Suppose we want the lattice parameter a of CoRuSi4 (R-3m) to be 3.8072 Å, give or take 0.0020 Å. What pressure is needed? Calculations with MACE-MPA-0, using MACE 0.3.16, will tell us. You cannot pick any setting you like, though. A run can be carried out at 0, 1.5, 3, 4.5 and 6 GPa only.

Starting at 0 GPa, we obtain 3.8574 Å. So far the value is too high. Since pressure usually shortens the lattice parameters, the next setting to try is 3 GPa, which gives 3.8321 Å. Fitting a straight line to the last two runs puts the target at about 6.0 GPa. Running at the nearest available setting, 6 GPa, we obtain 3.8083 Å. This is near enough to 3.8072 Å, so we stop after three runs.